For Os (hcp), the biaxial strain in the (11-20) plane is varied until the density reaches 22.060 g/cm³ within 0.060 g/cm³. All runs use LDA in VASP 6.6.1. Runs are available only at the following settings: 0, +1, +2 and +3 %.

The search starts at 0 %, where the result is 22.840 g/cm³. It is known that stretching a crystal usually lowers its density. As the value so far is too high, +1 % is the appropriate next setting. It yields 22.524 g/cm³. The last two runs define a straight line that meets the target at about +2.5 %. The nearest possible setting, +2 %, yields 22.204 g/cm³. The result moved toward the target but fell short, so the next run is at +3 %, further on. It gives 21.884 g/cm³. Between +2 % and +3 % the result passes the target of 22.060 g/cm³, but both values stay outside the tolerance and no further setting is available. The best result is 22.204 g/cm³, at +2 %. A straight line through the two results reaches the target at about +2.5 %.